Which of these 11 crystals that contain nitrogen has an effective hole mass of 0.42 mₑ, within 0.09 mₑ? We calculate the effective hole mass with vdW-DF-C09 in SIESTA 5.4.2, one candidate at a time. Before these calculations, the structures had been relaxed with PBEsol, which is not the method used for the values here. From earlier calculations we already know the band gap of every candidate. These values are collected in the following table.

```
candidate    structure  band gap (eV)
Li3TlH8N4          I-4           1.71
ZnGeN2            R-3m           0.76
Ta2Zn3CdN6          C2           1.48
ZrSi5N8             Pm           2.56
Y2ScAl3N6         P3m1           2.38
ScAl3In2N6        P3m1           0.87
Ga5In3N8            Pm           0.81
Y2ScInN4           R3m           0.78
ScInN2             R3m           1.37
HfSi5N8             Pm           2.86
Y2Sc2AlGaN6         C2           0.70
```

For crystals that contain nitrogen, earlier results give a useful rule: the band gap and the effective hole mass mostly rise together, so a larger band gap points to a larger effective hole mass. We let this guide the search.

The first candidate is ZrSi5N8, and its effective hole mass comes out as 1.15 mₑ. To bring the result down, we pick a crystal with a smaller band gap, namely Li3TlH8N4 at 1.71 eV. The calculation gives 2.77 mₑ. This is a reminder that band gap is only a guide. The result for Li3TlH8N4 went the wrong way, and the search goes on. To bring the result down, we pick a crystal with a smaller band gap, namely Y2Sc2AlGaN6 at 0.70 eV. The calculation gives 0.43 mₑ. So this crystal fits the target within the tolerance, and we stop here.